Which of 10 point defects in crystals that contain nitrogen has a change in volume per atom of 2.644 % within 0.500 %? Candidates are calculated one after the other with rev-vdW-DF2 in CP2K 2026.2.

Values of distance to the site's neighbours for each candidate, from earlier calculations, are listed below.

```
candidate  crystal structure                                         defect  mean distance to neighbours (Å)
Al2Ga4PN5               P3m1                                           5% O                             2.03
TaVN2                    P-6                                       11.1% Sb                             2.34
HfTi4CN4                 R3m                                         25% Se                             2.67
Lu3Sc2N5                R-3m                                          20% O                             2.38
Ta3NbN4                 Cmm2                                          25% S                             2.36
Sc2GaN3                P-3m1                     Zr-doped, cell of 24 atoms                             2.23
Al2PN                    R3m                      C-doped, cell of 28 atoms                             2.02
YSc2AlN4                C2/m  25% Zr, +1% biaxial strain in the (100) plane                             2.28
In3P2N                  P3m1                      S-doped, cell of 24 atoms                             2.70
HfTi3N2                 Amm2                                       8.33% Sn                             2.41
```

Earlier results for point defects in crystals that contain nitrogen show that those with a larger distance to the site's neighbours mostly have a larger change in volume per atom. This guides the choice of candidates. For YSc2AlN4 with 25% Zr, the first candidate, the calculated change in volume per atom is 0.324 %. Below target. Next is Lu3Sc2N5 with 20% O, with a larger distance to the site's neighbours (2.38 Å). Result: -0.503 %. For Lu3Sc2N5 with 20% O, the value shifted in the wrong direction. The distance to the site's neighbours therefore does not determine the result alone, and further candidates are needed. Since the value is below the target, HfTi3N2 with 8.33% Sn is chosen next for its larger distance to the site's neighbours of 2.41 Å. It yields 2.794 %. The result matches the target, which identifies this crystal as the one sought and ends the search.